The lattice parameter b of TiSe5 (Cmcm) should come to 13.698 Å, within 0.010 Å. The share of Se replaced by Te that achieves this is sought with rVV10 in the unnamed code. At 0, 3.33, 5 and 10 % a run is possible, and at no other setting.

A first calculation at 0 % returns 13.474 Å. Already at an end of the range, the first run gave a value that is too low. That leaves settings on one side only. Next is 3.33 %, which gives 13.537 Å.

A straight line through the last two runs reaches the target near 11.8 %. The nearest available setting is 10 %, which gives 13.702 Å. This lies within the tolerance. Done in three runs.